Our question: among 10 crystals of three elements, which one has a formation energy of -0.70 eV/atom, to within 0.08 eV/atom? Each candidate is calculated separately with PBEsol in Quantum ESPRESSO.

Before we start, it helps to look at the mean nearest-neighbour distance of each candidate, which is known from earlier calculations.

```
candidate  structure  mean nearest-neighbour distance (Å)
NiPdGe2       Pmn2_1                               2.4049
TaNb3N4         Pmm2                               2.2062
LiAlO2          R-3m                               1.9633
Mn2Co3Au3      P-4m2                               2.5944
Li5TaO5         C2/m                               1.9552
LiIn3O2         R-3m                               1.9963
Nb2Pd3S8        Pbam                               2.3501
TiWN          Pmn2_1                               2.0580
TiAlN2         P-4m2                               1.9301
Ga3As2P        I-4m2                               2.4095
```

When we look at earlier results for crystals of three elements, a larger mean nearest-neighbour distance tends to go with a higher formation energy. That gives us a sensible way to choose. Our first calculation is for Mn2Co3Au3, with a result of 0.11 eV/atom. The result is above the target. Following the rule of thumb, we move to a smaller mean nearest-neighbour distance and choose NiPdGe2 (2.4049 Å), which gives -0.40 eV/atom. From a linear estimate through the last two points, the target lay near a mean nearest-neighbour distance of 2.2934 Å. The nearest candidate left was Nb2Pd3S8, with 2.3501 Å. Its result was -0.77 eV/atom. This crystal matches the target closely enough, and the search is complete.